# Crystals that contain indium screened for a given effective electron mass

The task was to find which of 12 crystals that contain indium had an effective electron mass of 0.42 mₑ, within 0.01 mₑ. The effective electron mass was calculated with r2SCAN+rVV10 in VASP for one candidate at a time. The geometries came from an earlier relaxation with PBEsol.

Earlier calculations had given the band gap for every candidate. The values were as follows.

```
candidate   structure  band gap (eV)
AlIn2AsP2        P3m1           1.51
ScInN2           C2/m           1.58
Ga3InP4           R3m           1.45
Sc2GaInO6       P-6m2           2.95
YIn3O6             R3           2.61
RbInTe2        I4/mcm           1.39
ZnAlInO4          R3m           2.36
ScInSi2O7        C2/c           4.24
InTlTe2        I4/mcm           0.48
ZnIn2GeO6        I4/m           0.49
Al2Ga2InN5         Cm           2.08
GaInCdTe4         I-4           1.40
```

The choice of the next candidate followed earlier results for crystals that contain indium, in which a larger band gap was mostly accompanied by a larger effective electron mass.

1. The calculation for the first candidate, ZnAlInO4, gave 0.28 mₑ.
2. That was too low, so a crystal with a larger band gap came next: ScInSi2O7, whose band gap was 4.24 eV. It gave 0.47 mₑ.
3. The result was above the target, and we moved to a smaller band gap with Sc2GaInO6 (2.95 eV), which gave 0.42 mₑ.

That result matched 0.42 mₑ within the tolerance, so the search stopped after three runs.